# How we picked a crystal by its formation energy from crystals of space group P4/mcc

We had 13 crystals of space group P4/mcc and wanted one with a formation energy of −2.787 eV/atom, give or take 0.100 eV/atom. Each candidate took its own PBEsol calculation in VASP, one after the other.

Here is the volume per atom for each candidate, as known from earlier calculations.

```
candidate  volume per atom (Å³)
Sr2GaSbO6                12.326
Sr2ZrTiO6                12.795
Sr2ZrSnO6                13.513
TaO4                     10.506
Sr2MgWO6                 12.451
Nb4NiSn                  17.256
TaSe4                    22.042
Ti4NiP                   14.290
TaS4                     18.192
NbTe4                    28.575
TaCl4                    30.805
TaTe4                    28.750
Sr2TaAlO6                11.872
```

For crystals of space group P4/mcc, earlier results suggested that when the volume per atom was larger, the formation energy was mostly higher too. That steered the choice. We picked Sr2ZrTiO6 to start with, and it came out at −3.324 eV/atom. With the result below the target, we chose Nb4NiSn, which had a larger volume per atom at 17.256 Å³, and got −0.049 eV/atom. Going by a straight line through the two latest results, we wanted a volume per atom near 13.526 Å³. That pointed to Sr2ZrSnO6, with 13.513 Å³, which gave −2.886 eV/atom. So this was the crystal we had been looking for.